The task was to identify which of 13 crystals that contain scandium has a band gap of 0.98 eV within 0.20 eV. The band gap was computed successively for individual candidates with PBEsol in VASP. Earlier calculations provide the mean nearest-neighbour distance for all candidates, as summarised below.

```
candidate     structure  mean nearest-neighbour distance (Å)
Sc5Sn3         P6_3/mcm                                2.900
YScTi2O6         P2_1/c                                2.013
Sc4GaInN6          C2/m                                2.187
Sc2Ga3In3O12         R3                                2.005
Y2ScAl5N8            P1                                2.042
ScAlCO           P6_3mc                                1.950
Sc3NbN4           Pm-3m                                2.212
ScAl2BiO6      P4_2/mcm                                1.963
ScAl2Ni3          P-3m1                                2.493
LaScHf2O7          C2/c                                2.005
Y6Sc4GaInN12       C2/m                                2.254
LaScIn6          P4/mmm                                3.176
LaScO3             C2/c                                2.134
```

Earlier results for crystals that contain scandium show that those with a larger mean nearest-neighbour distance mostly have a smaller band gap. This trend was used to guide the choice among the candidates.

We began with LaScO3, for which the band gap is 3.99 eV.

To lower the result, we selected a crystal with a larger mean nearest-neighbour distance: Sc5Sn3, at 2.900 Å. Its calculation yields 0.00 eV.

The value lies below the target. The next candidate, ScAl2Ni3, has a smaller mean nearest-neighbour distance of 2.493 Å and gives 0.00 eV.

To raise the result, we selected a crystal with a smaller mean nearest-neighbour distance: Y6Sc4GaInN12, at 2.254 Å. Its calculation yields 0.37 eV.

With the value below the target, the search moved to Sc4GaInN6, a crystal with a smaller mean nearest-neighbour distance (2.187 Å), which gives 0.95 eV.

With the tolerance met, this crystal is identified as the one sought.